The question is at which biaxial strain in the (001) plane the Fermi velocity of CuRh2Sn (Heusler) reaches 5.68 ×10⁵ m/s, within 0.02 ×10⁵ m/s. I answer it with r2SCAN calculations in VASP. My runs are limited to 0, +1.2, +2.4 and +3.6 %.

The first run, at 0 %, gives 5.49 ×10⁵ m/s. I began at one end of the available settings. The value was too low, so the only settings left to try were on one side, and I continued with +2.4 %. It gave 5.67 ×10⁵ m/s. That meets the target within tolerance. I ended the search after two runs.